## Screening crystals that contain sulfur for a target shear modulus

The question is which of 10 crystals that contain sulfur has a shear modulus of 40.1 GPa, within 1.0 GPa. The shear modulus is calculated for one candidate at a time with PBEsol in the unnamed code. Earlier calculations give the mean nearest-neighbour distance of each candidate, as listed below.

```
candidate	mean nearest-neighbour distance (Å)
ZnAg2SnS4 (I-42m)	2.3908
In2Ag2S3O (Pm)	2.3011
BaTiS3 (cubic perovskite)	2.5749
BaSO4 (Cmcm)	1.6895
Cu2ZnSnS4 (I-42m)	2.2992
Ba2ZrTiS6 (Fm-3m)	2.6000
MnS (rock salt)	2.4783
LaS (rock salt)	2.9028
Pb2SeS (P4/mmm)	3.0018
Lu2SeS (P4/mmm)	2.7169
```

Among crystals that contain sulfur, a larger mean nearest-neighbour distance has mostly gone with a higher shear modulus in earlier results. The choice of candidates follows this trend.

The first candidate is Cu2ZnSnS4, with a shear modulus of 30.9 GPa. This is too low, so a crystal with a larger mean nearest-neighbour distance is next: Ba2ZrTiS6, with 2.6000 Å. It gives 40.3 GPa. Here the search stops, since this crystal meets the target within the tolerance.